### A worked example: biaxial strain in the (001) plane and the density of CrMoGe2S2 (P2/m)

For CrMoGe2S2 (P2/m), we look for the biaxial strain in the (001) plane that gives a density of 5.672 g/cm³ (within 0.010 g/cm³). Calculations with PBEsol in the unnamed code will tell us. Our choice is limited to -3, -1.5, 0, +1.5 and +3 %. Any other setting is outside what we can compute.

We start at 0 %. The result is 5.774 g/cm³. We are too high at the moment. Recall that stretching a crystal usually lowers its density. This points us to +3 %, which gives 5.644 g/cm³. The target lies between the results at 0 % and +3 %. So we try +1.5 %, which lies between them. It gives 5.701 g/cm³. No setting reaches the target. The target of 5.672 g/cm³ lies between the results for +1.5 % and +3 %, which are neighbours, but neither is within the tolerance. The closest is +3 %, with 5.644 g/cm³. A straight line between the two results reaches the target at about +2.3 %.